Screening crystals that contain nickel by bulk modulus

Which of 12 crystals that contain nickel has a bulk modulus of 92.98 GPa, within 5.00 GPa? The bulk modulus is calculated with PET-OMat-S in UPET, one candidate at a time. The table lists the volume per atom for each candidate, taken from earlier calculations.

```
candidate           volume per atom (Å³)
Fe3NiSi2 (Amm2)                   11.030
In8Ni2AgAu (P422)                 20.833
Ni2Ru2SiGe (P-6m2)                12.550
Fe3NiP2 (Pmn2_1)                  11.039
Ni3IrRu4 (Fmm2)                   12.898
Ni4Pt (R-3m)                      12.039
In2NiCu2Ag3 (Amm2)                16.420
CoNi2Cu2Rh (P3m1)                 11.851
Al4NiPd (P4/mmm)                  16.345
Ni3Sb4 (C2/m)                     18.888
Fe2Ni9Pt (P4/mmm)                 11.382
Al3FeNi4 (Cmmm)                   11.903
```

Within crystals that contain nickel, earlier results indicate that the bulk modulus is mostly lower where the volume per atom is larger. This guides which candidate comes next.

The search starts with Fe3NiSi2, which gives 170.42 GPa. Since the result lies above the target, Al4NiPd comes next, with a larger volume per atom of 16.345 Å³. Its value is 109.67 GPa. A straight line through the last two results puts the target at a volume per atom of about 17.805 Å³. Of the remaining candidates, Ni3Sb4 comes nearest, at 18.888 Å³, and gives 90.61 GPa. The search ends here. This crystal meets the target of 92.98 GPa.